The task is to pick out, from 10 films with (010) faces, one with an ionisation energy of 8.214 eV within 0.200 eV. The candidates are calculated singly with r2SCAN in the unnamed code.

Here is the band gap of every candidate, as found in earlier calculations.

\begin{tabular}{lrrr}
\hline
candidate & crystal structure & film & band gap (eV) \\
\hline
AlGaInP3(010) & Imm2 & 7.9 Å & 1.521 \\
Y2Sc3AlN6(010) & C2/m & 9.7 Å & 1.057 \\
Cu2GeSe3(010) & Cc & 11.9 Å & 0.313 \\
Li3AlGa2Se3S3(010) & Cm & 11.0 Å & 2.545 \\
Zr2SO3(010) & – & 10 Å, S at the surface & 2.567 \\
TaVO5(010) & P2\_1/m & 7.5 Å & 2.008 \\
Ag2S3(010) & Fdd2 & 12.3 Å & 1.671 \\
HfO2(010) & Pnma & 6.6 Å & 5.314 \\
AlBN2(010) & Pmc2\_1 & 10.1 Å & 2.559 \\
Lu2YN3(010) & Immm & 4.8 Å & 0.918 \\
\hline
\end{tabular}

Previous calculations on films with (010) faces show a pattern: where the band gap is larger, the ionisation energy is mostly higher as well. This steers our choice.

1. Starting with TaVO5(010), we get an ionisation energy of 6.953 eV.
2. That is too low, so we moved to a crystal with a larger band gap: Zr2SO3(010), at 2.567 eV. It gives 7.247 eV.
3. The value is too low, so we went for HfO2(010), which has a larger band gap of 5.314 eV. It gives 8.214 eV.

That matches the target of 8.214 eV, so this crystal is our answer and the search is done.